Screening crystals that contain cadmium for a target band gap

This entry follows a search through 15 crystals that contain cadmium for a band gap of 1.75 eV, within 0.10 eV. Each candidate is calculated in turn with r2SCAN, using Quantum ESPRESSO 7.5. All geometries were relaxed with PBE first, and the values here were calculated on those.

The table below gives the known mean atomic mass of each candidate.

```
candidate,structure,mean atomic mass (u)
MgZn2CdO4,P3m1,41.4
Li6CdCl8,Fm-3m,29.2
CaZnCdS3,P3m1,52.3
Cd2HgS3,P3m1,86.9
Zn2CdS3,P3m1,56.6
CdAl2O4,spinel,32.9
CdF2,fluorite,50.1
RbCdCl3,cubic perovskite,60.8
Ca2Cd3Si,R-3m,74.2
ZnCdO2,P4/mmm,52.4
BaCdO2,P4/mmm,70.4
CdPdO2,Pmna,62.7
Mg2ZnCdO4,Pm,36.3
MnCd2NiS4,P3m1,58.3
CdZnS2,P3m1,60.5
```

Among crystals that contain cadmium, a higher mean atomic mass has mostly gone with a smaller band gap in earlier results, and the search uses that as a guide.

1. We start with Ca2Cd3Si, which gives 0.00 eV.
2. That is too low, so next comes a crystal with a lower mean atomic mass: Zn2CdS3, at 56.6 u. It gives 1.80 eV.

So this is the crystal we were looking for.